For AlGa3In2As6 (Cm), we look for the share of As replaced by Sb at which the mean nearest-neighbour distance comes to 2.68 Å, allowing a deviation of 0.01 Å. Each run uses PBEsol in the unnamed plane-wave code. Calculations are available only at the following settings: 0, 16.7, 66.7, 83.3 and 100 %.

Starting at 0 %, the calculation yields 2.48 Å. Here the first result is too low, and it came from an extreme setting. That leaves settings on one side only. Taking 16.7 % next, we obtain 2.51 Å. Continuing in the same direction to 66.7 % gives 2.59 Å.

The direction was right, the distance too short. Going on to 83.3 % yields 2.62 Å. The last step helped but did not go far enough. At 100 % the result is 2.68 Å. This is within the tolerance, so the search ends.